Finding a chosen density of states near the Fermi level among crystals of space group Pmm2 that contain nitrogen

Goal: among 10 crystals of space group Pmm2 that contain nitrogen, find one with a density of states near the Fermi level of 0.556 states/eV per atom (tolerance 0.020 states/eV per atom). Each candidate is calculated separately in VASP 6.6.1 at the PBEsol level.

Listed here: volume per atom for every candidate, taken from earlier calculations.

| candidate | volume per atom (Å³) |
|---|---|
| Al4SbAs2N | 20.08 |
| AlInSbN | 20.43 |
| HfTi3C2N2 | 10.22 |
| Al4SbP2N | 18.72 |
| ZrTiMo2N4 | 10.21 |
| BSi2N | 10.88 |
| In4SbAs2N | 25.81 |
| ZrHfCr2N4 | 9.96 |
| Cr2WMoN4 | 9.06 |
| Ga4SbAs2N | 20.65 |

Earlier results for crystals of space group Pmm2 that contain nitrogen show that those with a larger volume per atom mostly have a lower density of states near the Fermi level. This guides the choice.

Beginning with BSi2N gives 0.178 states/eV per atom.

To bring the value up, Cr2WMoN4 is chosen (volume per atom 9.06 Å³, smaller). Result: 0.632 states/eV per atom.

Drawing a straight line through the two latest points gives a volume per atom of roughly 9.36 Å³. ZrHfCr2N4, with 9.96 Å³, is nearest and yields 0.542 states/eV per atom.

This is the crystal that was looked for, so the search stops here.